Among 11 crystals of two elements, a crystal is sought whose volume per atom is 9.64 Å³, within 0.60 Å³. Each candidate is calculated in turn with PBE+D2, using ABINIT. Each candidate's mean atomic mass is known beforehand and given in the table.

| candidate | structure | mean atomic mass (u) |
|---|---|---|
| MoS2 | P-3m1 | 53 |
| ZrB2 | P6/mmm | 38 |
| CrB2 | P6/mmm | 25 |
| TiSi | Cmmm | 38 |
| CdSe | wurtzite | 96 |
| YB2 | P6/mmm | 37 |
| TiAs | zinc blende | 61 |
| TiB2 | P6/mmm | 23 |
| BN | P6_3/mmc | 12 |
| MgB2 | P6/mmm | 15 |
| SnO2 | P4_2/mnm | 50 |

Previous calculations on crystals of two elements show a tendency for the volume per atom to be larger when the mean atomic mass is higher, and this informs the selection. The search begins with TiAs. Its volume per atom is calculated as 23.01 Å³. Since the result is too high, BN is chosen next for its lower mean atomic mass of 12 u. The result is 8.45 Å³. A linear estimate places the target at a mean atomic mass of about 16 u. Among the remaining candidates, MgB2 is nearest with 15 u, and its result is 9.38 Å³. This lies within the tolerance of the target, and the crystal is the one looked for. The search ends after three runs.